## A target volume per atom among crystals of space group Pmn2_1

We want to find, among 11 crystals of space group Pmn2_1, a crystal whose volume per atom is 11.5 Å³, allowing 0.6 Å³. The volume per atom is calculated for one candidate after another with PBEsol in VASP.

The table below lists the known mean atomic mass of each candidate.

```
candidate,mean atomic mass (u)
AuSnSb,145.81
Bi2IBrO2,109.46
WSiC2,58.99
GaNi2Sb,77.22
Mn2AlB,36.92
Ga6CoIr,83.69
LaAlBi2O6,67.98
PdPtSiGe,100.55
MnCdTe2,105.64
FeNiB2,34.04
In2PBr,85.13
```

We are guided by earlier results for crystals of space group Pmn2_1, in which those with a higher mean atomic mass mostly show a larger volume per atom.

We start with Ga6CoIr, which gives 16.2 Å³.

That is too high, so we turn to a crystal with a lower mean atomic mass: WSiC2, whose mean atomic mass is 58.99 u. It gives 11.5 Å³.

That matches the target of 11.5 Å³, so this crystal is the one sought.